## Search of crystals of space group Pm that contain oxygen for a given effective electron mass

The 11 crystals of space group Pm that contain oxygen are searched for an effective electron mass of 0.28 mₑ, within 0.02 mₑ, by calculating one candidate at a time with r2SCAN in GPAW 26.7.0. Earlier calculations give the following values of band gap for the candidates:

| candidate | band gap (eV) |
|---|---|
| Sr2CaMgC4O12 | 5.23 |
| LaLuAl2O6 | 2.70 |
| Mg2Zn3Cd3O8 | 0.97 |
| Sc3InO6 | 3.32 |
| Mg2ZnCd5O8 | 0.62 |
| LaYH2O4 | 4.46 |
| SiGe2SnO8 | 2.56 |
| MgZnCd2O4 | 0.93 |
| ZnCdBi4O12 | 0.31 |
| Lu3InO6 | 2.59 |
| Mg3ZnCd2O6 | 1.37 |

Earlier results for crystals of space group Pm that contain oxygen show that a larger band gap mostly goes with a larger effective electron mass. This guides the choice among the candidates. For Mg2ZnCd5O8, the first candidate, the effective electron mass is 0.17 mₑ. The result is too low, so Mg2Zn3Cd3O8 follows, with a larger band gap of 0.97 eV. It yields 0.20 mₑ. By a straight line through the last two results, the target lies at a band gap of about 1.90 eV. Mg3ZnCd2O6 (1.37 eV) is nearest and yields 0.26 mₑ. The value falls inside the tolerance, so the search stops with this crystal.